A target formation energy among crystals that contain bromine

Among 10 crystals that contain bromine, the aim is to find one with a formation energy of −1.1866 eV/atom, within 0.0300 eV/atom, by calculating the formation energy with PET-OMat-S+D3(BJ) in UPET for one candidate after another. The table below summarises the mean nearest-neighbour distance of the candidates, known from earlier calculations.

| candidate | structure | mean nearest-neighbour distance (Å) |
|---|---|---|
| Ti2BrN2Cl | Pmm2 | 2.18 |
| Cs2BrCl | R-3m | 3.54 |
| NbBiBr8 | C2/m | 2.61 |
| Li6HS2Br | C2 | 2.11 |
| Cs2Ag4IBrCl4 | Pm | 2.76 |
| Cs2CaZnBr6 | Fm-3m | 2.90 |
| Cs2InAgBr3Cl3 | Fmm2 | 2.86 |
| CsVBr3 | P6_3/mmc | 2.86 |
| TaSbBr8 | P2/m | 2.57 |
| KLaBrN | R3m | 2.77 |

The choice is guided by earlier results for crystals that contain bromine: in these, a larger mean nearest-neighbour distance mostly comes with a lower formation energy.

Calculated first, Cs2CaZnBr6 gives −1.8588 eV/atom.

The value falls short, so the choice falls on a smaller mean nearest-neighbour distance: Ti2BrN2Cl (2.18 Å) yields −1.6356 eV/atom.

That is too low, so a crystal with a smaller mean nearest-neighbour distance comes next: Li6HS2Br, whose mean nearest-neighbour distance is 2.11 Å. It gives −1.1827 eV/atom.

The crystal thus meets the target within the tolerance, and the search ended.